**Finding the biaxial strain in the (0001) plane that gives GaInS2 (R3m) a set density**

At which biaxial strain in the (0001) plane does the density of GaInS2 (R3m) reach 4.50 g/cm³, within 0.01 g/cm³? LDA calculations in SIESTA 5.4.2 answer this. No setting other than -2, -1, 0, +1 and +2 % can be run.

A first calculation at 0 % yields 4.55 g/cm³.

The value so far is too high. Since stretching a crystal usually lowers its density, the next setting is +2 %, which gives 4.44 g/cm³.

A linear estimate based on the last two runs gives about +0.9 %. The closest setting available is +1 %, with 4.50 g/cm³.

That meets the target 4.50 g/cm³ within the tolerance. Search complete after three runs.